The task is to find the share of N replaced by P that brings the Young's modulus of AlN (zinc blende) to 205.0 GPa within 9.0 GPa. I use PBEsol in VASP 6.6.1 for each run. For the calculations, I am limited to 0, 25, 50, 75 and 100 %.

At 50 % I obtain 154.3 GPa. The result falls short of the target. I do not yet know the direction, so I try 0 % next, giving 299.8 GPa. The straight line through the last two runs crosses the target at about 33 %. I therefore calculate at 25 %, the nearest setting, which yields 209.0 GPa. That is within tolerance: 25 % gives 209.0 GPa. I made three runs to get here.